To find the biaxial strain in the (001) plane at which the mean nearest-neighbour distance of Hf4ZnSn (C2/m) comes to 3.006 Å (within 0.005 Å), I ran PET-OMat-S calculations in UPET. The available runs are at -3, -1.5, 0, +1.5 and +3 %, and computing at any other setting was not possible.

A first run at 0 % yields 2.960 Å. So far the result is too low, and stretching a crystal usually moves its atoms apart. That points to +3 %, and running it gave 3.009 Å. That matches 3.006 Å within tolerance, so the search is done.